### Locating the biaxial strain in the (0001) plane at which GaAl3N4 (P3m1) attains a target volume per atom

This search seeks the biaxial strain in the (0001) plane for which GaAl3N4 (P3m1) has a volume per atom of 10.676 Å³, with a tolerance of 0.040 Å³. Each run is a MACE-MPA-0 calculation performed in MACE. Calculations are available only at the following settings: -1.5, 0, +1.5 and +3 %.

At 0 %, the initial calculation yields 10.936 Å³.

So far the value is too high. It is known that stretching a crystal usually gives it more volume. The search therefore moves to -1.5 %, and the result is 10.684 Å³.

This agrees with the target of 10.676 Å³ within the tolerance, and the search ends after two runs.